### Search over pressure for a target density of CsSrBr3 (P1)

For CsSrBr3 (P1), the question was at which pressure its density would equal 3.82 g/cm³, within 0.03 g/cm³. It was answered with PET-OMat-S calculations run in UPET. No runs were possible at settings other than 0, 1, 2 and 4 GPa.

A first run was made at 0 GPa, giving 3.47 g/cm³. The last value was too low. The next setting, 2 GPa, was taken from the side indicated by the fact that pressure raises the density, and the run gave 3.84 g/cm³. Since this lay within the tolerance, the search was complete.